Here the question is at what share of S replaced by Se the lattice parameter b of AlGaS3 (Cm) comes to 3.7744 Å within 0.0090 Å, and it is answered by PET-OMAD-S calculations run in UPET. Only the settings 0, 33.3, 50, 83.3 and 100 % were accessible in the calculations.

The search begins at 33.3 %, where the result is 3.6596 Å.

To see which way to move from a value that is too low, the setting is changed to 0 %, where the result is 3.5989 Å.

The linear estimate based on the last two runs is about 96 %. Running at the nearest available setting, 100 %, yields 3.7806 Å.

That is close enough to 3.7744 Å, and the search concludes after three runs.